Using PBEsol in VASP 6.6.1, we search for the pressure at which the density of Cs3LuBr3Cl3 (R3m) lies within 0.02 g/cm³ of 3.67 g/cm³. Only the settings 0, 0.5, 1 and 1.5 GPa are open to calculation, so the search proceeds over this list alone.

Starting at 1.5 GPa, we find 4.07 g/cm³. At this stage the value is too high. It is known that pressure raises the density, and so the setting 0.5 GPa should bring the value closer to the target. The run gives 3.82 g/cm³. From a linear estimate through the last two runs, the target should lie near -0.10 GPa. The closest setting on offer is 0 GPa, which gives 3.68 g/cm³. The result is within the tolerance of the target, so we stop here, having made three runs.